Finding a target volume per atom for HfO2 (P2_1/c) by varying the biaxial strain in the (010) plane

At which biaxial strain in the (010) plane does the volume per atom of HfO2 (P2_1/c) reach 11.16 Å³, within 0.03 Å³? We answer this with calculations using PBE in the unnamed plane-wave code. Runs are available at -4.5, -3, -1.5 and 0 % and at no other settings.

The first run, at 0 %, gives 11.83 Å³.

A value that is too high can be corrected with some basic physics: stretching a crystal usually gives it more volume. So we move to -1.5 %. This gives 11.61 Å³.

The straight line through our last two points crosses the target near -4.6 %. Running at -4.5 %, the closest setting, gives 11.15 Å³.

This result is close enough to the target, so the search stops after three runs.